# Screening crystals of space group R-3c for a target density

Among 14 crystals of space group R-3c, one with a density of 10.51 g/cm³, within 0.30 g/cm³, was sought. Candidates were calculated one after another with PBE, using VASP. For all candidates, the mean atomic mass was known beforehand:

| candidate | mean atomic mass (u) |
|---|---|
| Ba3S2 | 95 |
| Zr3Cl2 | 69 |
| Sr | 88 |
| Ge2S3 | 48 |
| Sc3H2 | 27 |
| Si3C2 | 22 |
| Sn3Se2 | 103 |
| Ga2Si3 | 45 |
| MgGeSe3 | 67 |
| Be3C2 | 10 |
| Pb | 207 |
| Bi3Br2 | 157 |
| Cd2P3 | 64 |
| Rh | 103 |

The choice of candidates followed earlier results for crystals of space group R-3c, in which a higher mean atomic mass mostly came with a higher density.

1. The first candidate was Ge2S3, whose density came out as 3.95 g/cm³.
2. A candidate with a higher mean atomic mass was needed because the result was too low. Bi3Br2, with 157 u, gave 6.63 g/cm³.
3. Since the value fell short of the target, the next candidate was Pb, with a higher mean atomic mass of 207 u. Its result was 10.57 g/cm³.

This crystal matched the target of 10.51 g/cm³, and the search was ended after three runs.